Which of 12 crystals with the rock-salt structure has an electron–phonon coupling constant of 0.484, within 0.030? We calculate the electron–phonon coupling constant one candidate at a time with r2SCAN in the unnamed plane-wave code.

Below is the Drude plasma energy of each candidate, as obtained in earlier calculations.

| candidate | Drude plasma energy (eV) |
|---|---|
| HfC | 3.67 |
| ScP | 2.69 |
| HfN | 9.35 |
| SnAs | 8.81 |
| YSe | 6.47 |
| SnP | 8.80 |
| LaTe | 4.94 |
| ScAs | 2.59 |
| GaTe | 7.63 |
| ScS | 6.68 |
| SnSb | 8.66 |
| ZrC | 3.22 |

For crystals with the rock-salt structure, earlier results link a higher Drude plasma energy to a larger electron–phonon coupling constant in most cases. Candidates are picked with this in mind.

1. The first result, for ScS, is 0.912.
2. Too high. The next choice is ZrC, whose Drude plasma energy of 3.22 eV is lower, and its result is 0.192.
3. A straight line through the last two results puts the target at a Drude plasma energy of about 4.62 eV. Of the remaining candidates, LaTe comes nearest (4.94 eV), and it gives 0.497.

This crystal falls within the tolerance and is therefore the match. The search took three runs.